Using PBE+D3(BJ) in CP2K, we look through 13 crystals of four elements one by one for a minimum direct gap of 4.7 eV, within 0.2 eV. We already have the formation energies of all the candidates from earlier work:

```
candidate          formation energy (eV/atom)
GaIn2AsP2 (I-4m2)                      −0.249
AlGa2In2P5 (R3m)                       −0.363
InB5Sb3N3 (C2)                          0.237
CaSnNCl (R3m)                          −1.129
AlGaInAs3 (Cm)                         −0.299
Lu2AlGaO6 (C2/m)                       −2.935
Li2HClO (Pnma)                         −1.730
CsLuC2O6 (C2/c)                        −2.155
ZnCdTeSe (R3m)                         −0.554
Ag2HgGeS4 (I-4)                        −0.301
MgZn2CdTe4 (Cm)                        −0.547
AlPTe2S2 (C2)                          −0.301
MgZn2Cd2Te5 (R3m)                      −0.528
```

The choice is guided by earlier results for crystals of four elements, in which candidates with a higher formation energy mostly have a smaller minimum direct gap. Starting with MgZn2CdTe4, the result is 1.1 eV. The value falls short of the target, which points to a lower formation energy. The next candidate is CsLuC2O6, with −2.155 eV/atom, giving 4.6 eV. With 4.6 eV, CsLuC2O6 meets the target of 4.7 eV, after two runs in total.